For Mg2Zn4Se5S (P3m1), the biaxial strain in the (0001) plane is sought at which the density equals 4.188 g/cm³, with a tolerance of 0.007 g/cm³. The values are obtained from calculations with PBE in the unnamed code. Only the settings -0.8, 0, +0.8 and +1.6 % are accessible to calculation.

At 0 %, the first run produces a value of 4.238 g/cm³. The result so far is too high. The relation that stretching a crystal usually lowers its density determines the side on which the search continues, and the calculation at +1.6 % yields 4.147 g/cm³. Drawing a straight line through the two most recent runs gives an estimate of about +0.88 %. Of the available settings, +0.8 % lies nearest, and the run there gives 4.192 g/cm³. The target is thereby reached within the tolerance, and the search closes after three runs.